Finding the pressure that gives Se (P3_121) a set density

The task: find the pressure that gives Se (P3_121) a density of 5.6 g/cm³, within 0.2 g/cm³. We calculate with PBE in the unnamed plane-wave code. Only a fixed set of settings is available: 0, 0.9, 2.1, 4.5, 15, 22.5 and 30 GPa.

We start at 0.9 GPa. The result is 4.9 g/cm³. Physics points the way here: pressure raises the density. With the value too low, we pick 2.1 GPa. The result is 5.3 g/cm³. One step more in the same direction: 15 GPa. The result is 6.7 g/cm³. A straight line through the last two runs reaches the target at about 4.86 GPa. The nearest available setting is 4.5 GPa. It gives 5.7 g/cm³. This is close enough. We end the search here.